# Search over strain along [010] under uniaxial stress for a chosen volume per atom of Si8GeSn3 (Cm)

The target is a volume per atom of 23.164 Å³ for Si8GeSn3 (Cm), with a tolerance of 0.030 Å³. The setting varied is the strain along [010] under uniaxial stress. Each run uses PBEsol in VASP. Calculations are available only at -2, -1, 0, +1 and +2 %.

Run 1 is at 0 % and gives 23.433 Å³. A result that is too high calls for a change of setting. The change is chosen because stretching a crystal usually gives it more volume. -2 % is taken next. It yields 23.162 Å³. The target of 23.164 Å³ is reached within the tolerance. The search ends after two runs. By interpolation, the setting for exactly 23.164 Å³ is about -1.99 %.